## Search for the share of Pt replaced by Rh that gives Pt (fcc) a target density

The question is at which share of Pt replaced by Rh the density of Pt (fcc) reaches 13.4 g/cm³, within 0.5 g/cm³. Calculations with PET-OMat-S in UPET 0.3.1 answer it. The set of accessible settings is limited to 0, 25, 50, 75 and 100 %.

At 0 %, the first run gives 20.7 g/cm³.

Step one took the extreme setting. The value came out too high. This leaves settings on a single side. 25 % is chosen next. The result is 18.8 g/cm³.

Drawing a straight line through the last two runs puts the target at about 96 %. The run is made at 100 %, as close as possible. It gives 12.2 g/cm³.

A linear estimate from the last two runs gives about 86 %. The closest setting available is 75 %. The run there gives 14.5 g/cm³.

The search ends without a match. The target, 13.4 g/cm³, falls between the results for 75 % and 100 %. These two settings are adjacent. Neither lies within the tolerance. The best result is 14.5 g/cm³, obtained with 75 %. Interpolating linearly gives about 87 %.